This search looks for the share of W replaced by Nb giving W4TeSe4S3 (Cm) a formation energy of -0.70 eV/atom, with a tolerance of 0.02 eV/atom. Each run is a rev-vdW-DF2 calculation in VASP 6.6.1. Only 0, 25, 50, 75 and 100 % are on offer as run settings.

Starting at 50 %, the result is -0.78 eV/atom.

That is too low, and one run does not show which way to go, so a second run is made at 25 %. It gives -0.70 eV/atom. That is near enough to -0.70 eV/atom. Search finished after two runs.